Selection from single layers by ionisation energy

The search covers 9 single layers, with a target ionisation energy of 5.069 eV and a tolerance of 0.100 eV. The ionisation energy of one candidate at a time is calculated with HSE06@PBE in GPAW 26.7.0. Structural relaxation preceded these calculations and was carried out with PBE. Earlier calculations give the following values of band gap for the candidates.

```
candidate	band gap (eV)
PbCl2	4.0
PbBr2	3.6
PbF2	4.8
BaBiS2F	1.4
AlAs	2.1
CdSnCl4	3.9
ZnSnO2	3.4
Bi5SbS9	1.5
As2Te3	1.0
```

As a guide, earlier data on single layers show that the ionisation energy is mostly higher for those whose band gap is larger.

1. Candidate 1 is PbCl2, and the result is 8.062 eV.
2. This is above the target, so the next candidate has a smaller band gap: As2Te3, with a band gap of 1.0 eV. It gives 5.020 eV.

This lies inside the tolerance, which identifies this crystal as the one sought.